Selecting a crystal from crystals that contain magnesium by its band gap

The target is a band gap of 2.05 eV, within 0.09 eV, and the candidates are 9 crystals that contain magnesium. Calculations with PBEsol in Quantum ESPRESSO 7.5 are run for one candidate after another.

Previous calculations have determined the mean nearest-neighbour distance of each candidate. These values are collected in the table below.

```
candidate   structure  mean nearest-neighbour distance (Å)
Mg2AsI            R3m                               2.6089
Mg3Sb2As4       P-43m                               2.7287
MgSnO3            R32                               2.0465
MgAg6          I4/mmm                               2.8534
MgZnSeS          Pmm2                               2.3973
MgGeSb2           R3m                               2.6630
Mg2PbTe2Se         Cm                               2.7248
SrMgTi2O6        I4mm                               1.9339
Mg2Zn3CdS6       P31m                               2.3573
```

Among crystals that contain magnesium, a larger mean nearest-neighbour distance has mostly gone with a smaller band gap in earlier results. This trend guides the choice of candidates.

1. The first crystal to be calculated is MgGeSb2, and the result is 0.00 eV.
2. Because the value is too low, the search turns to MgSnO3, which has a smaller mean nearest-neighbour distance (2.0465 Å). The calculation gives 2.26 eV.
3. Since the value is too high, a candidate with a larger mean nearest-neighbour distance is chosen next. This is Mg2Zn3CdS6, whose mean nearest-neighbour distance is 2.3573 Å, and its result is 2.11 eV.

This crystal is the one that was looked for, so the search ends here.